RhRu (C2): change in volume per atom against pressure

Question: at which pressure does the change in volume per atom of RhRu (C2) reach -1.3 %, within 0.2 %? We answer this with PBEsol calculations in SIESTA. Runs are only possible at 4, 8, 12 and 16 GPa.

We start at 8 GPa. The result is -2.3 %. This is too low. One run does not show which way to go, so we try 12 GPa next. It gives -3.3 %.

A linear estimate from the last two points puts the target near 4.0 GPa. We run 4 GPa, the closest setting. It gives -1.2 %. This value is close enough to the target of -1.3 %. The search took three runs.